### Finding the share of As replaced by Sb that gives Al4GaAs3P2 (Imm2) a target mean nearest-neighbour distance

Here I determine, with MACE-MPA-0 calculations in MACE, the share of As replaced by Sb at which Al4GaAs3P2 (Imm2) has a mean nearest-neighbour distance of 2.425 Å within 0.004 Å. I could only run the calculations at 0, 16.7, 66.7, 83.3 and 100 %.

I start at 100 %, which gives 2.518 Å. At the extreme setting used first, the computed value is too high. The remaining settings lie on a single side, and 83.3 % is taken next. It gives 2.485 Å. From a straight line through the last two points, the target should lie at about 53 %. The closest setting I can use is 66.7 %, and it gives 2.470 Å. Drawing a straight line through the last two results, I expect the target at about 17 %. At 16.7 %, the nearest setting, I get 2.434 Å. A straight line through the last two runs reaches the target at about 4 %. The nearest available setting is 0 %, which gives 2.424 Å. It meets the target of 2.425 Å within the tolerance, so I made no further runs.